In this example we wanted to know at which strain along [100] under uniaxial stress the uniaxial stress of CuAg5Sn2 (Pm) reached −0.4 GPa, within 0.1 GPa. We answered this with PBEsol calculations in the unnamed plane-wave code. We restricted ourselves to -1, -0.5, +0.5 and +1 %, because no calculations could be carried out at any other setting.

We started at +1 % and got 0.8 GPa. At this point the value was too high. We knew that more stretching needs more tensile stress, so we chose −0.5 % as the next setting, on the side that this pointed to. It gave −0.4 GPa. That was close enough, and the search ended here.